We want to find the pressure at which Ga2InAsP2 (P3m1) has a minimum optical phonon frequency of 44.10 cm⁻¹, give or take 0.40 cm⁻¹. To find it, we run PBEsol calculations in VASP. The available settings are limited to 0, 2, 4 and 6 GPa.

At 4 GPa, the first calculation yields 36.30 cm⁻¹. Too low so far. To see which way the value moves, we make a second run at 0 GPa, which gives 45.23 cm⁻¹. Since the runs at 0 GPa and 4 GPa bracket the target, the next run is at 2 GPa, in between. The result is 44.15 cm⁻¹. The result is close enough to the target, so we are done after three runs. By interpolation between the runs, the setting for exactly 44.10 cm⁻¹ is close to 2.01 GPa.

All the runs from this section are collected in the following table, in the order in which they were done.

| pressure (GPa) | min. optical phonon at Γ (cm⁻¹) |
|---|---|
| 4 | 36.30 |
| 0 | 45.23 |
| 2 | 44.15 |